Finding the biaxial strain in the (110) plane at which MgCuBi (half-Heusler) reaches a target minimum optical phonon frequency

The goal is a minimum optical phonon frequency of 144 cm⁻¹ for MgCuBi (half-Heusler), within 1 cm⁻¹, by adjusting the biaxial strain in the (110) plane. The runs below were done with PBEsol in the unnamed plane-wave code. The set of settings is fixed at 0, +0.75, +1.5 and +2.25 %, and runs outside that set are not possible.

The first run, at +1.5 %, gives 133 cm⁻¹. This is too low. One run does not show which direction to move in, so the second run is at +2.25 %, giving 128 cm⁻¹. From a straight line through the two most recent results, the target should be at about -0.15 %. The run at 0 %, as close as possible to that, gives 144 cm⁻¹. This result is close enough to 144 cm⁻¹, and the search ends after three runs.